### Ba2ZrTiO6 (P4/mmm) and biaxial strain in the (001) plane: a step-by-step search for a wanted density

Suppose we want the density of Ba2ZrTiO6 (P4/mmm) to be 5.999 g/cm³, within 0.020 g/cm³. At which biaxial strain in the (001) plane does this happen? We find out through calculations with rigid-ion Morse, run in LAMMPS. Only -3, -1.5, 0, +1.5 and +3 % are available as settings for the runs, and any answer must be chosen from among them.

A first run at 0 % gives us 6.111 g/cm³. Because the current value is too high, we need to push it the other way. Here a basic physical fact helps: stretching a crystal usually lowers its density. Following it, we choose +1.5 % and obtain 5.990 g/cm³. The result lies within the tolerance, which means the search is finished. Reaching 5.999 g/cm³ took two runs. Interpolating between the calculated points, we estimate that the value would be exactly 5.999 g/cm³ at roughly +1.39 %.